# Finding the right biaxial strain in the (0001) plane for a chosen band gap in LaYAlGaO6 (R3)

The question here is which biaxial strain in the (0001) plane brings the band gap of LaYAlGaO6 (R3) to 4.822 eV, within 0.020 eV. We answer it with PBE calculations in Quantum ESPRESSO 7.5. Results can be obtained for -3, -1.5, 0, +1.5 and +3 % and nothing in between.

At 0 %, the first calculation comes out at 4.547 eV. That is too low, and a single run does not show which way to go, so the next run is at +3 %. It gives 3.784 eV.

The last two runs, joined by a straight line, reach the target at roughly -1.1 %. So the next run is at -1.5 %, the nearest setting available, giving 4.827 eV. This meets the target of 4.822 eV within the tolerance, so no further runs are needed. In all, the search took three runs.